The task is to find, among 12 crystals that contain hafnium, one with a mean nearest-neighbour distance of 2.615 Å, to within 0.040 Å. Each candidate is calculated separately with SevenNet-l3i5 in SevenNet.

Each candidate's mean atomic mass is known from the start and appears in the following table.

| candidate | structure | mean atomic mass (u) |
|---|---|---|
| Hf2Ta3NbN6 | P-6m2 | 89.73 |
| HfRh3 | Cu3Au type | 121.81 |
| HfNbAlC | P-3m1 | 77.60 |
| HfNi2PdGe2 | P4mm | 91.26 |
| HfSiO4 | I4_1/amd | 45.10 |
| Sr2ZrHfO6 | Pmma | 54.09 |
| Li8HfO6 | R-3 | 22.00 |
| HfTi2V2N5 | R3m | 44.61 |
| HfTi3O8 | P2/m | 37.51 |
| HfNb2Pb3O9 | P4/mmm | 75.33 |
| HfRu | CsCl type | 139.78 |
| HfWO5 | I4mm | 63.19 |

For crystals that contain hafnium, previous results suggest a simple guide: where the mean atomic mass is higher, the mean nearest-neighbour distance is mostly larger as well. The candidates are picked with this in mind. First calculated is Li8HfO6, and the result is 1.957 Å. The value is too low. A higher mean atomic mass should help, so HfNi2PdGe2 (91.26 u) is next. Its result is 2.467 Å. A linear estimate from the last two results places the target near a mean atomic mass of 111.36 u. The closest remaining candidate is HfRh3, at 121.81 u. It gives 2.795 Å. The search stops here without a result. Applied to the results so far, the rule used in this search narrows the mean atomic mass of the wanted crystal to the interval from 91.26 u to 121.81 u. No untried candidate lies in that interval. The closest computed value is 2.467 Å, which is that of HfNi2PdGe2.